**Finding the strain along [001] under uniaxial stress that gives BaTiSnPbO6 (F-43m) a target transverse strain**

At which strain along [001] under uniaxial stress does the transverse strain of BaTiSnPbO6 (F-43m) reach -0.33 %, within 0.06 %? We answer this with PET-OMAD-S calculations in UPET 0.3.1. Only -2.4, -1.2, +1.2 and +2.4 % can be chosen as settings for a run.

We start at -1.2 % and obtain 0.32 %.

The value so far is too high. Since a crystal that is stretched in one direction usually shrinks across it, the next run uses +1.2 %, which gives -0.31 %. With this, we are within the tolerance of the target, and no further runs are needed.